# Setting the lattice parameter a of ScInN2 (Pmm2) through the share of In replaced by Al

This section finds the share of In replaced by Al that gives ScInN2 (Pmm2) a lattice parameter a of 3.16 Å. The tolerance is 0.01 Å. PBEsol calculations in VASP are used. The available settings are 0, 33.3, 66.7 and 100 %. No other settings can be run.

First run: 66.7 %, giving 3.08 Å. The value is too low, and the direction is not yet known. A run at 100 % gives 3.01 Å. A straight line through the last two runs reaches the target at about 29 %. The nearest available setting is 33.3 %. It gives 3.16 Å. This meets the target. At 33.3 % the value is 3.16 Å. The search took three runs.